Using Tersoff in LAMMPS, I searched for the biaxial strain in the (10-10) plane at which Si5Ge7 (P3m1) has a volume per atom of 21.00 Å³, to within 0.09 Å³. The available runs cover -3, -1.5, 0, +1.5 and +3 % and nothing in between.

My first calculation is at 0 %. It gives 21.49 Å³. With the value too high, I used what is known from physics: stretching a crystal usually gives it more volume. That pointed me to -3 %, and the run gave 20.57 Å³. A linear estimate gives about -1.6 %. The nearest available setting is -1.5 %, and there the value is 21.03 Å³. This result meets the target within the tolerance, and three runs were enough.